Among 9 crystals that contain phosphorus, we look for one with a Debye temperature of 226 K ± 10 K. Candidates are calculated one by one with PET-MAD-S 1.6 in UPET 0.3.1.

Each candidate's mean atomic mass, known in advance, is given below.

```
candidate  structure  mean atomic mass (u)
AlGaPN            Pm                 35.42
Nb4As3P           C2                 78.42
TaNb5P6           Cm                 69.28
In3As2P         P3m1                 87.55
Zr2Ge2PBr       P4mm                 73.10
NbWPC           Pmma                 79.93
In4SbAs2P      P-42m                 95.23
GaBP2          P-4m2                 35.62
Si5GeP8           Cc                 32.92
```

The choice uses a trend from earlier results for crystals that contain phosphorus: where the mean atomic mass is higher, the Debye temperature is mostly lower.

AlGaPN is calculated first and gives 547 K. The result is above the target. A higher mean atomic mass is needed, so In4SbAs2P (95.23 u) comes next and gives 226 K. This matches the target of 226 K, so this crystal is the one sought. The search ends after two runs.